# Matching a required volume per atom of CdSiAs2 (P3m1) through the pressure

Using PET-MAD-S 1.6 in UPET, we searched for the pressure at which the volume per atom of CdSiAs2 (P3m1) came to 24.151 Å³, within 0.060 Å³. Runs were possible only at the settings 0, 1, 2 and 3 GPa, so the calculations were limited to these values.

The search began at 0 GPa, with a result of 24.914 Å³.

At this point the value was too high. From physics, pressure lowers the volume per atom. Following this, 2 GPa was run next and gave 24.112 Å³.

Since this lay within the tolerance, no further runs were needed, and two runs had been made in total.